Biaxial strain in the (001) plane and the volume per atom of Al2Au (antifluorite)

Calculations with AM05 in SIESTA show at which biaxial strain in the (001) plane the volume per atom of Al2Au (antifluorite) comes to 18.404 Å³, within 0.020 Å³. The available settings are -1, 0, +1 and +2 %. No others can be used.

First, a run at +1 %. It gives 18.250 Å³. A value that is too low calls for a change of setting. Since stretching a crystal usually gives it more volume, the change went toward +2 %. This gave 18.405 Å³. The value falls within the tolerance. The search took two runs in all.